## Volume per atom of Ta3AgW4 (Pm) as a function of strain along [010] under uniaxial stress

The aim was to find the strain along [010] under uniaxial stress at which the volume per atom of Ta3AgW4 (Pm) reached 17.056 Å³, within 0.005 Å³. This was answered with EAM calculations in LAMMPS 22 Jul 2025. No runs were possible between or beyond the listed settings, which were -0.5, 0, +0.5 and +1 %.

A first run at -0.5 % gave 16.949 Å³. So far the value had been too low. It is known that stretching a crystal usually gives it more volume. On that basis 0 % was chosen next, and it gave 16.983 Å³. A straight line through the last two runs reached the target at about +1.07 %. The nearest setting available, +1 %, gave 17.055 Å³. The value lay within the tolerance, which ended the search.